# A chosen maximum atomic spin moment sought among crystals of three elements

A crystal with a maximum atomic spin moment of 6.6 μB, within 0.2 μB, was sought among 8 crystals of three elements. The maximum atomic spin moment was calculated for one candidate after another with PBE+U in VASP. Listed below is the volume per atom of each candidate, taken from earlier calculations.

| candidate | structure | volume per atom (Å³) |
|---|---|---|
| Mn4In2O9 | C2/m | 12.58 |
| CrFe2O4 | Imma | 11.20 |
| K3Co2F7 | Fmmm | 15.19 |
| Ni2Sn2O7 | Fd-3m | 10.78 |
| GdTlPt | Pnma | 23.47 |
| RbFeO2 | Pna2_1 | 18.05 |
| Zn5Ni3O8 | P3m1 | 12.30 |
| Gd2Ir3Si5 | Ibam | 16.94 |

Earlier results for crystals of three elements show that those with a larger volume per atom mostly have a larger maximum atomic spin moment, and this was used to guide the choice of candidates. First, Zn5Ni3O8 was calculated, with a result of 1.8 μB. Too low a result was obtained, and the next candidate, RbFeO2, was picked for its larger volume per atom of 18.05 Å³. Its result is 4.1 μB. Too low, so the search moved to a larger volume per atom, choosing GdTlPt at 23.47 Å³. It gave 6.9 μB. The search has been stopped without a match. From the results so far and the rule that guided the search, the wanted crystal should have a volume per atom between 18.05 Å³ and 23.47 Å³, but none of the untried candidates falls in that range. The closest result was that of GdTlPt, with 6.9 μB.